We have 13 crystals of space group R-3 and want one with a band gap of 2.56 eV, allowing 0.10 eV. Calculations with LDA in VASP are made for one candidate at a time. Before these calculations, the structures were relaxed with a different method, PBE. The following table gives the mean atomic mass of all candidates, known before the search begins.

| candidate | mean atomic mass (u) |
|---|---|
| Ge | 72.63 |
| MgTiO3 | 24.03 |
| CaLi2Si2O6 | 18.74 |
| ZnSnO3 | 46.42 |
| Cs2LiOs2O6 | 68.11 |
| Li2TaPO6 | 32.18 |
| VMnB2Se6 | 60.13 |
| Ti3Ni4 | 54.05 |
| Li16Nb2N8O | 15.74 |
| AlGaO3 | 28.94 |
| TiCoO3 | 30.96 |
| LiTaO3 | 47.18 |
| Rb2LiOs2O6 | 59.48 |

We let earlier results for crystals of space group R-3 guide the choice. In those, a higher mean atomic mass mostly came with a smaller band gap. We begin with Ti3Ni4, for which the calculation gives 0.00 eV. We fall short of the target, so the next candidate is AlGaO3, with a lower mean atomic mass of 28.94 u. Its result is 3.70 eV. By a straight-line estimate, we want a mean atomic mass of about 36.68 u. The remaining candidate closest to this is Li2TaPO6, at 32.18 u, and it gives 3.45 eV. The value lies above the target. Moving to a higher mean atomic mass, we calculate ZnSnO3, whose mean atomic mass is 46.42 u, and get 1.23 eV. The search stops here without finding the crystal. The rule we followed, together with what we have computed, points to a mean atomic mass between 32.18 u and 46.42 u, but no candidate left to try has a value there. Of the crystals examined, Li2TaPO6 came nearest, with 3.45 eV.